## Matching a required formation energy among crystals that contain lutetium

Goal: a formation energy of −0.90 eV/atom, within 0.10 eV/atom, among 13 crystals that contain lutetium. Candidates are run singly with SevenNet-0 in SevenNet 0.13.0.

For each candidate, the volume per atom is available from earlier calculations. The values are as follows.

| candidate | structure | volume per atom (Å³) |
|---|---|---|
| LuRu2Si2 | I4/mmm | 16.42 |
| LuInCu2 | Heusler | 17.62 |
| LuAlIn2O6 | P4/mmm | 12.98 |
| LuZnCuAs2 | P3m1 | 19.30 |
| LuAl2GaO6 | R3 | 10.19 |
| Lu2O3 | R-3c | 13.64 |
| LuInO3 | R-3c | 14.00 |
| LuScO3 | P-3m1 | 11.99 |
| LuGaO3 | R-3 | 11.81 |
| LuScAl2O6 | Pmma | 9.97 |
| LuMnCoSi2 | I-4m2 | 14.76 |
| La2LuAlO6 | P3m1 | 14.10 |
| Lu2Ti2O7 | Fd-3m | 11.50 |

Among crystals that contain lutetium, a larger volume per atom has mostly gone with a higher formation energy in earlier results. The search uses this to choose candidates.

The search starts with Lu2Ti2O7: formation energy is −3.39 eV/atom.

The value is too low. LuRu2Si2, whose volume per atom is larger at 16.42 Å³, gives −0.91 eV/atom.

The result lies within the tolerance, so the search stops at this crystal.